The aim of this part of the work was to locate the biaxial strain in the (0001) plane for which the strain normal to the plane of CoMo (R-3m) equals -0.41 % within a tolerance of 0.08 %. The calculations were carried out with PBE in the unnamed code. Since runs are possible only at -1.5, -0.75, +0.75 and +1.5 %, the answer is restricted to these values.

Starting at +1.5 %, we obtain -0.81 %.
It is known that a crystal that is stretched in a plane usually gets thinner across it. As the current result was too low, this pointed to +0.75 % as the next setting, and the run there gave -0.39 %.
This is close enough to the target of -0.41 % to fall within the tolerance, which ended the search.
Interpolation between the existing runs indicates that exactly -0.41 % corresponds to a setting of about +0.786 %.